To find the share of Cd replaced by Zn at which CdTe (zinc blende) attains a bulk modulus of 41.9 GPa, within 0.5 GPa, we performed a series of PBEsol calculations with Quantum ESPRESSO. Since runs are possible only at 0, 25, 50, 75 and 100 %, the answer is restricted to these values.

The first calculation, at 25 %, gives 44.2 GPa. The value is above the target, but a single point cannot reveal which way to move, so a further calculation at 50 % was performed. It gives 46.2 GPa.

As the last step went in the wrong direction, we turned to the other side and calculated at 0 %, which gives 41.6 GPa. This is close enough to the target of 41.9 GPa to fall within the tolerance, which ended the search. If one interpolates between the runs, the target of exactly 41.9 GPa is reached near 2.9 %.

The table below lists all of the runs described above in the order in which they were performed.

```
share replaced (%),bulk modulus (GPa)
25,44.2
50,46.2
0,41.6
```